Among 11 crystals of space group Cm, which one has a minimum direct gap of 1.11 eV, to within 0.20 eV? Each candidate is calculated in turn with mBJ, using VASP. Before these calculations, all structures were relaxed using r2SCAN. The mean atomic mass needs no calculation, as it is known for all candidates. It is shown in the table below.

<table>
<tr><th>candidate</th><th>mean atomic mass (u)</th></tr>
<tr><td>Al3GaO6</td><td>24.7</td></tr>
<tr><td>ZrHf2GeO8</td><td>54.1</td></tr>
<tr><td>Al3GaS6</td><td>34.3</td></tr>
<tr><td>Mg2Zn3O5</td><td>32.5</td></tr>
<tr><td>Ge4Sn4Te7Se</td><td>108.6</td></tr>
<tr><td>Si7Ge4Sn</td><td>50.5</td></tr>
<tr><td>AlGa7N8</td><td>39.2</td></tr>
<tr><td>ZrTiSnPb3O9</td><td>68.2</td></tr>
<tr><td>In5As2P3</td><td>81.7</td></tr>
<tr><td>Ge2Sb2Se5</td><td>87.1</td></tr>
<tr><td>Al3GaSe6</td><td>62.4</td></tr>
</table>

Among crystals of space group Cm, a higher mean atomic mass has mostly gone with a smaller minimum direct gap in earlier results. This helps us decide which candidate to try. Our first candidate, ZrHf2GeO8, gives 5.19 eV. To bring the value down, we pick a crystal with a higher mean atomic mass: Ge4Sn4Te7Se, at 108.6 u. This gives 0.60 eV. Since the value is too low, we try In5As2P3, whose mean atomic mass is lower at 81.7 u. The result is 1.09 eV. This crystal meets the requirement, so no further candidates need to be checked.